## Zr2Hf2C3N (R3m) and strain along [0001] under uniaxial stress: a step-by-step search for a wanted density

This search asks which strain along [0001] under uniaxial stress gives Zr2Hf2C3N (R3m) a density of 9.635 g/cm³, with a tolerance of 0.009 g/cm³. The answer comes from a series of calculations with PBE in VASP. Only -0.75, 0, +0.75 and +1.5 % are available as settings for the runs, and any answer must be chosen from among them.

Our first calculation, at 0 %, yields 9.704 g/cm³. Since the result so far is too high and since stretching a crystal usually lowers its density, the sensible next step is +1.5 %. Running it gives 9.617 g/cm³. One of the runs at 0 % and +1.5 % is above the target and the other below, so we choose +0.75 % in between. The result is 9.660 g/cm³. No setting hits the target 9.635 g/cm³ within the tolerance. It lies between the results for +0.75 % and +1.5 %, two neighbouring settings, and +1.5 % is the nearer of them, with 9.617 g/cm³. A straight line between those two results would meet the target at about +1.19 %.